The shear strain between [010] and [001] at which the mean nearest-neighbour distance of Sc2InN3 (C2/m) reaches 2.239 Å, within 0.001 Å, is sought by calculations with PET-OMat-S in UPET. The available settings are limited to 0, +1.8, +3.6 and +5.4 %.

A first run is made at 0 % and gives 2.258 Å. +3.6 % was chosen next and gave 2.246 Å. It was selected because the first run, made at an extreme setting, gave a value that was too high, which leaves only the settings on one side. From a straight line through the two most recent results, the target is expected near +5.7 %. At +5.4 %, the closest available setting, 2.239 Å is obtained. The result is close enough to 2.239 Å, so the search is ended. In total, three runs were made.